Task: find the shear strain between [110] and [001] at which the minimum direct gap of GaAlN2 (P-4m2) reaches 3.92 eV, within 0.01 eV. Each run calculates the minimum direct gap with G0W0@PBE in ABINIT. Crystal structures come from a prior relaxation with PBEsol. Only the settings 0, +1.5, +3 and +4.5 % are available for runs.

Run 1 at +1.5 %: 4.05 eV. To find the direction from a result that is too high, a second run is made at 0 %, giving 4.07 eV. Since the last step led away from the target, the search turns to +3 %, which gives 4.00 eV. The last step moved toward the target without reaching it. At +4.5 %, further on, the result is 3.92 eV. The run at +4.5 % gives 3.92 eV, which meets the target of 3.92 eV. The search took four runs.

The following table gives every run in order of execution.

| strain (%) | minimum direct gap (eV) |
|---|---|
| 1.5 | 4.05 |
| 0 | 4.07 |
| 3 | 4.00 |
| 4.5 | 3.92 |